For TaNbC (P3m1), the biaxial strain in the (0001) plane giving a density of 11.230 g/cm³ within 0.020 g/cm³ is located with PET-MAD-S 1.6 calculations in UPET. Calculations can be carried out only at -1.5, -0.75, 0, +0.75 and +1.5 %.

The calculation at 0 % yields 11.341 g/cm³.

It is known that stretching a crystal usually lowers its density. With the current value too high, +0.75 % was therefore chosen next, and 11.236 g/cm³ was obtained.

The target of 11.230 g/cm³ is thus met within the tolerance, and the search is concluded after two runs.